Which of 11 films with (110) faces has a surface energy of 0.92 J/m², within 0.06 J/m²? To answer this, PBEsol calculations in SIESTA were run for one candidate at a time. Earlier calculations had already given the mean nearest-neighbour distance for every candidate. These values are shown in the table.

```
candidate     crystal structure    film  mean nearest-neighbour distance (Å)
ZnCu(110)             CsCl type  10.3 Å                                2.498
Fe3Ni2(110)              I4/mmm   5.3 Å                                2.430
TiZn(110)             CsCl type   8.8 Å                                2.678
PdBi2(110)                 C2/m   8.2 Å                                2.786
LaNiBi(110)        half-Heusler   4.7 Å                                2.497
LiMg(110)             CsCl type   4.8 Å                                3.035
MgZnO2(110)              P4/mmm  10.5 Å                                2.113
Mn2CoAu(110)             P4/mmm   4.2 Å                                2.451
CdO(110)              rock salt  10.1 Å                                2.283
LiIn2Ru(110)            Heusler   6.8 Å                                2.762
LaMg3(110)                Fm-3m  10.5 Å                                3.197
```

The search drew on earlier results for films with (110) faces, in which a larger mean nearest-neighbour distance mostly coincided with a lower surface energy. The first candidate was LaNiBi(110), with a calculated surface energy of 1.05 J/m². Above target, so the search moved to a larger mean nearest-neighbour distance: ZnCu(110) (2.498 Å) gave 1.86 J/m². The result for ZnCu(110) moved away from the target, against the rule of thumb, so the mean nearest-neighbour distance was not all that counted. The search continued. Since the value exceeded the target, LiMg(110) was chosen for its larger mean nearest-neighbour distance of 3.035 Å. Its result was 0.73 J/m². The result lay below the target. The next candidate, PdBi2(110), had a smaller mean nearest-neighbour distance (2.786 Å) and gave 0.91 J/m². With this result inside the tolerance, the crystal was identified and no further candidates were examined. The search used four runs.